# Maximum zone-centre phonon frequency without LO shift of Ir (hcp) as a function of pressure

Target: maximum zone-centre phonon frequency without LO shift of Ir (hcp) equal to 303 cm⁻¹ (tolerance 1 cm⁻¹). Varied: pressure. Method: MEAM, LAMMPS. Runs exist for 0, 5, 10, 15 and 20 GPa only. Other settings are not covered.

The first run, at 0 GPa, gives 275 cm⁻¹.

5 GPa is run second. The first run used an extreme setting and gave too low a value, which leaves only settings on one side. The value for 5 GPa is 283 cm⁻¹.

The previous step was too small. Going further, to 10 GPa, gives 290 cm⁻¹.

From the last two points, a straight line predicts the target at about 19.3 GPa. Running at 20 GPa, the nearest available value, gives 303 cm⁻¹.

This value meets the target within the tolerance, and the search is finished after four runs.